The question is which of 14 crystals that contain tin has a formation energy of -0.3962 eV/atom, within 0.0800 eV/atom. The formation energy is calculated for one candidate at a time with r2SCAN-L in VASP. For each candidate, the mean atomic mass is known beforehand. These values are listed here.

| candidate | mean atomic mass (u) |
|---|---|
| Zr3Sn (Pm-3n) | 98 |
| AuSn (NiAs type) | 158 |
| IrSn (P6/mmm) | 155 |
| CaSnF6 (Fm-3m) | 34 |
| CoSn (P6/mmm) | 89 |
| NiCuPdSn (Pmmm) | 87 |
| SrCaNi8Sn4 (I422) | 77 |
| SnSiO4 (P6_3) | 35 |
| CaCu2Sn2 (C2/m) | 81 |
| SnO2 (P6_322) | 50 |
| CaCu2Sn2 (I4/mmm) | 81 |
| Y3Mg2Sn (P-3m1) | 72 |
| SiSn3O8 (P3) | 43 |
| ZnSnO3 (R-3) | 46 |

Previous calculations on crystals that contain tin mostly show a higher formation energy for those with a higher mean atomic mass. The search was guided accordingly.

The first candidate is CaSnF6, for which -3.1608 eV/atom is obtained.

Too low a value is found, so the search moves to a higher mean atomic mass. For IrSn, with 155 u, -0.1704 eV/atom is obtained.

The result is above the target. CoSn, whose mean atomic mass is lower (89 u), is calculated next, and -0.0236 eV/atom is obtained.

With CoSn, the result moved away from the target instead of toward it. The mean atomic mass is evidently not all that counts, and further candidates are tried. Since the value is too high, a lower mean atomic mass is looked for. Y3Mg2Sn (72 u) is chosen and gives -0.3670 eV/atom.

Since the result lies within the tolerance of the target, the search among the crystals is ended here, after four runs.